Finding the biaxial strain in the (010) plane that gives W2MoO9 (Cmmm) a chosen volume per atom

The question is at which biaxial strain in the (010) plane the volume per atom of W2MoO9 (Cmmm) reaches 15.13 Å³, within 0.04 Å³. Calculations with PET-MAD-S 1.6 in UPET answer it. The calculations cover only the settings -1, 0, +1 and +2 %.

Starting at 0 %, the value is 14.90 Å³.

The next run uses +2 % and gives 15.41 Å³. This choice follows from the last result, which was too low, and from the fact that stretching a crystal usually gives it more volume.

A straight line through the last two points crosses the target at about +0.9 %. The run at +1 %, the nearest setting, gives 15.15 Å³.

This is within the tolerance. The search ends here.

Every run described so far appears in the table below, in the order in which it was done.

| strain (%) | volume per atom (Å³) |
|---|---|
| 0 | 14.90 |
| 2 | 15.41 |
| 1 | 15.15 |